One by one, 9 point defects in crystals that contain oxygen can be calculated with MACE-MPA-0+D3(BJ) in MACE. The question is which of them has a change in volume per atom of 2.47 %, within 0.20 %.

Earlier calculations supply one number per candidate, the distance to the site's neighbours:

| candidate | crystal structure | defect | mean distance to neighbours (Å) |
|---|---|---|---|
| HfSn3O8 | Pmmm | V-doped, cell of 24 atoms | 1.9854 |
| AlGaIn2O6 | P-6m2 | Sn-doped, cell of 40 atoms | 2.0405 |
| GeO2 | P4_2/mnm | Ga-doped, cell of 24 atoms | 1.9584 |
| Ba3HfTi2O9 | Amm2 | 5.56% N | 1.9430 |
| BaO | NiAs type | 4.17% Br | 3.0673 |
| Zn3Cd2O5 | Cm | N-doped, cell of 30 atoms | 2.0544 |
| SiGeSn2O8 | C2 | Al-doped, cell of 24 atoms | 1.7672 |
| Ga2O3 | C2/m | Rh-doped, cell of 30 atoms | 2.0544 |
| SiO2 | P6_322 | B-doped, cell of 36 atoms | 1.4645 |

Within point defects in crystals that contain oxygen, earlier results link a larger distance to the site's neighbours to a larger change in volume per atom in most cases. That link steers the choice.

Calculated first, Rh-doped Ga2O3 yields a change in volume per atom of 0.93 %. The value falls short, which calls for a larger distance to the site's neighbours. Next comes BaO with 4.17% Br, with 3.0673 Å, and it yields 2.59 %. That is close enough to the target to end the search, after two runs, with this crystal.